The question is which of 11 crystals of space group R-3m has a volume per atom of 21.056 Å³, to within 0.500 Å³. To answer it, we calculate the volume per atom candidate by candidate, using PBEsol in VASP. We already have the mean atomic mass for all candidates, as listed here:

```
candidate  mean atomic mass (u)
Ti3Co4Pt                  71.80
SrZn3O4                   43.47
Cd4SnSe5                  96.32
LiMoN2                    32.73
GaB12C2                   14.90
ScAl2SiNO                 26.17
Ba2CuO2F                  64.87
RhRu3                    101.53
AgSn2As2                  99.03
NiMoGe4                   74.19
GaCuSe2                   72.80
```

We can use a trend seen in earlier results for crystals of space group R-3m. Those with a higher mean atomic mass mostly have a larger volume per atom, which tells us where to look.

We begin with ScAl2SiNO, and the result is 13.377 Å³.

Too low. So we look for a higher mean atomic mass and choose Ba2CuO2F, at 64.87 u. Its result is 21.038 Å³.

This crystal meets the target of 21.056 Å³, so no more candidates need to be checked. In total the search took two runs.